**Finding the biaxial strain in the (110) plane that gives AlP (zinc blende) the wanted mean nearest-neighbour distance**

For AlP (zinc blende), I'm looking for the biaxial strain in the (110) plane that gives a mean nearest-neighbour distance of 2.341 Å ± 0.002 Å, using r2SCAN+D3(BJ) in GPAW. For this check, the available settings are -1.6, -0.8, 0, +0.8 and +1.6 %, so the answer has to come from one of those.

Run 1 at 0 % comes out at 2.364 Å.

Stretching a crystal usually moves its atoms apart. Given that the value is too high, -1.6 % is the sensible next setting, and it gives 2.340 Å.

Good enough. The search ends here, after two runs in total.

Interpolated, the setting for exactly 2.341 Å is about -1.533 %.